Among 12 crystals of three elements, I am looking for one with a band gap of 7.8 eV, within 0.2 eV. I calculate the band gap one candidate at a time with evGW@r2SCAN in VASP 6.6.1. I did not relax the structures in this step. They come from an earlier relaxation with PBEsol. The candidates are listed below with their known values of mean atomic mass.

| candidate | structure | mean atomic mass (u) |
|---|---|---|
| Zr2N2O | I4/mmm | 45 |
| MgZnO2 | I-42d | 30 |
| KTlO | C2/m | 86 |
| Hf2N2O | I4/mmm | 80 |
| GaAgO2 | R-3m | 52 |
| VCu3S4 | P-43m | 46 |
| AlAgO2 | I-42d | 42 |
| CrBiO3 | R3c | 62 |
| Si2N2O | Cmc2_1 | 20 |
| ScTaO4 | Cmmm | 48 |
| ScCrO3 | R3c | 29 |
| Li3PO4 | Pmn2_1 | 14 |

Earlier results for crystals of three elements indicate that the band gap tends to be smaller when the mean atomic mass is higher, so I chose candidates with this in mind.

Starting with Li3PO4, I get 10.2 eV for the band gap. The value is above the target. I therefore chose MgZnO2, with its higher mean atomic mass of 30 u, and got 5.1 eV. Drawing a straight line through the two latest results suggests a mean atomic mass of roughly 22 u. The closest remaining crystal is Si2N2O, at 20 u, which yields 7.8 eV. This crystal meets the target of 7.8 eV, and I stopped the search here.